Selecting from crystals of space group P-3m1 by formation energy

Among 12 crystals of space group P-3m1, we look for a formation energy of -1.50 eV/atom, to within 0.08 eV/atom, running PBE+D3(BJ) in GPAW for one candidate after another.

Known values of the volume per atom, from earlier calculations, for each candidate:

```
candidate  volume per atom (Å³)
WTeS                      20.56
NbSn2S6                   21.00
ZnAl2SiO6                 10.37
PtSnS4                    20.05
PtSn2Te6                  27.88
HfSnSe4                   24.99
Zn2Ga2S5                  17.40
TaSnS4                    20.43
ZrVO4                     12.65
NbMoS4                    17.93
TiVS4                     17.00
GeSn3Se8                  24.67
```

The choice is guided by earlier results for crystals of space group P-3m1: where the volume per atom is larger, the formation energy is mostly higher too.

First up: PtSn2Te6, with a formation energy of -0.23 eV/atom.

That is too high, so a crystal with a smaller volume per atom is next: PtSnS4, whose volume per atom is 20.05 Å³. It gives -0.49 eV/atom.

Above target, so the search moves to a smaller volume per atom: ZrVO4 at 12.65 Å³ gives -2.57 eV/atom.

From the last two results, a straight line points to a volume per atom near 16.46 Å³. Running TiVS4, at 17.00 Å³, gives -1.19 eV/atom.

Search closed without a match. Based on the results so far and the rule guiding the search, the wanted crystal should have a volume per atom between 12.65 Å³ and 17.00 Å³, but no untried candidate falls in that range. The closest result was that of TiVS4, at -1.19 eV/atom.